A prescribed lattice parameter c for Mg2SeS (P3m1) and the pressure required to reach it

It is asked at which pressure the lattice parameter c of Mg2SeS (P3m1) reaches 6.636 Å, within 0.020 Å. The question is answered by calculations with BLYP in SIESTA. The settings open to calculation are restricted to 0, 2, 4 and 6 GPa.

The first run, at 4 GPa, gives 6.603 Å.

The value obtained so far is too low. Since pressure usually shortens the lattice parameters, the next run is made at 2 GPa, which gives 6.693 Å.

Between 2 GPa and 4 GPa, which are adjacent among the available settings, the result passes through the target of 6.636 Å. Neither setting, however, gives a value within the tolerance. The nearest value, 6.603 Å, is found at 4 GPa, and a straight line between the two results meets the target at about 3.3 GPa.